A search of crystals that contain zinc for a specified maximum zone-centre phonon frequency without LO shift

Which of 11 crystals that contain zinc has a maximum zone-centre phonon frequency without LO shift of 680.9 cm⁻¹, within 20.0 cm⁻¹? We calculated the maximum zone-centre phonon frequency without LO shift with PET-OMAD-S in UPET, one candidate at a time. Values of the volume per atom from earlier calculations are collected for all candidates in the following table.

| candidate | volume per atom (Å³) |
|---|---|
| Zn2AsBr (R3m) | 24.9 |
| Zn2CdHgTe4 (P3m1) | 31.2 |
| Zn2TeSe (P-4m2) | 25.1 |
| Mg2Zn2CdTe5 (I-4m2) | 31.3 |
| MgZnSn2O6 (R3) | 11.4 |
| LiZnCu2 (Heusler) | 12.1 |
| Zn2BeSeS2 (P3m1) | 18.5 |
| NaYZnN2 (I4mm) | 14.9 |
| Li6ZnO4 (P4_2/nmc) | 8.9 |
| MgZnAg6 (P4/mmm) | 16.4 |
| Mg5ZnSeS5 (P2) | 22.5 |

Earlier results establish a tendency within crystals that contain zinc: those with a larger volume per atom mostly have a lower maximum zone-centre phonon frequency without LO shift. The candidates were chosen with this in mind.

The first candidate, MgZnAg6, gives a maximum zone-centre phonon frequency without LO shift of 232.8 cm⁻¹. With the value below the target, the search moved to Li6ZnO4, a crystal with a smaller volume per atom (8.9 Å³), which gives 683.5 cm⁻¹. This agrees with the target of 680.9 cm⁻¹ within the tolerance, so this crystal is the one sought, identified after two runs.